There are 11 candidates, all point defects in crystals that contain aluminium. The goal is a change in volume per atom of 1.17 %, with a tolerance of 0.09 %. Calculations use GFN1-xTB in tblite 0.8.0, one crystal at a time.

Each candidate has a distance to the site's neighbours from earlier calculations. These are listed below.

\begin{tabular}{lrrr}
\hline
candidate & crystal structure & defect & mean distance to neighbours (Å) \\
\hline
Al4GaAs5 & Cm & 8.33\% Cd & 2.69 \\
AlGa5As6 & Pm & Si-doped, cell of 24 atoms & 2.38 \\
AlAs & Cmc2\_1 & Hg-doped, −1\% biaxial strain in the (10-10) plane, cell of 32 atoms & 2.69 \\
AlGa6As5P2 & R3m & 25\% Se & 2.63 \\
Al2Ga2As3P & P-4m2 & Si-doped, +0.5\% biaxial strain in the (001) plane, cell of 32 atoms & 2.35 \\
Al2GaAsP2 & Imm2 & Si-doped, cell of 30 atoms & 2.34 \\
AlGa7As8 & Pm & Te-doped, cell of 32 atoms & 2.75 \\
Al2Ga3P5 & R3m & S-doped, cell of 30 atoms & 2.45 \\
Al2InP3 & P3m1 & Sn-doped, cell of 24 atoms & 2.59 \\
AlGa2In2P5 & R3m & 20\% Si & 2.61 \\
AlGaInP3 & P3m1 & Cd-doped, cell of 36 atoms & 2.73 \\
\hline
\end{tabular}

For point defects in crystals that contain aluminium, distance to the site's neighbours and change in volume per atom tend to rise together. Earlier results show a larger distance to the site's neighbours mostly paired with a larger change in volume per atom. This steers the choice.

First up: Si-doped AlGa5As6, with a calculated change in volume per atom of 0.31 %. The value lies below the target. A candidate with a larger distance to the site's neighbours is needed. Sn-doped Al2InP3, at 2.59 Å, gives 0.02 %. The rule of thumb fails for Sn-doped Al2InP3. The result moved away from the target. The distance to the site's neighbours is only a partial guide. As the value lies below the target, the search continued with Te-doped AlGa7As8, which has a larger distance to the site's neighbours of 2.75 Å and gives 2.76 %. That is too high. The next candidate has a smaller distance to the site's neighbours: AlGa6As5P2 with 25% Se, at 2.63 Å. It gives 2.37 %. The result is too high. Next is AlGa2In2P5 with 20% Si, with a smaller distance to the site's neighbours (2.61 Å). It gives 1.22 %. AlGa2In2P5 with 20% Si meets the target with 1.22 %. The search took five runs.